Target: longitudinal speed of sound of 7.74 km/s, tolerance 0.20 km/s, among 11 crystals of three elements. Longitudinal speed of sound is computed per candidate, using PET-OMat-S in UPET.

Volume per atom of the candidates, from earlier calculations:

```
candidate  structure  volume per atom (Å³)
CsK3Cl4         R-3m                 35.23
Ti3Cu2Mo      P4/mmm                 15.04
CdHgS2           R3m                 26.55
AlIn3Pd2        Cmmm                 21.38
Zr3CN2          Immm                 12.45
Sc3Ga5N8        P3m1                 12.87
Al4RhIr3       Im-3m                 13.65
ZrSi5N8         R-3m                  9.42
VGeO4           Cmmm                 10.04
HfTi4N5         Immm                 10.09
Ta4AsP3           C2                 16.33
```

Earlier results on crystals of three elements show a trend: where volume per atom is larger, longitudinal speed of sound is mostly lower. Candidates are chosen with this in mind.

CsK3Cl4 is run first and gives 3.33 km/s. The result is below target, so Ta4AsP3, with a smaller volume per atom of 16.33 Å³, is next. It gives 5.55 km/s. This lies below the target. A crystal with a smaller volume per atom is tried next: ZrSi5N8, at 9.42 Å³. The result is 10.59 km/s. The last two points, joined by a straight line, reach the target at volume per atom ≈ 13.33 Å³. Next Al4RhIr3 (13.65 Å³): 5.42 km/s. Straight-line estimate for volume per atom: 11.75 Å³. Of the remaining crystals, Zr3CN2 (12.45 Å³) comes closest. Result 7.87 km/s. This crystal is the one the search was looking for.